We look for the biaxial strain in the (0001) plane at which HfTi2CN2 (P3m1) has a density of 8.00 g/cm³. A result within 0.02 g/cm³ of this counts as a match. All runs use SevenNet-l3i5 in SevenNet 0.13.0. The settings available to us are limited to -1, 0, +1 and +2 %, so the search has to stay within these values.

The first run, at 0 %, gives 8.20 g/cm³. At this point the result is too high. Here a basic fact helps us: stretching a crystal usually lowers its density. Following it, we choose +2 % for the next run and obtain 8.00 g/cm³. This is within the tolerance, so we stop. In total the search needed two runs.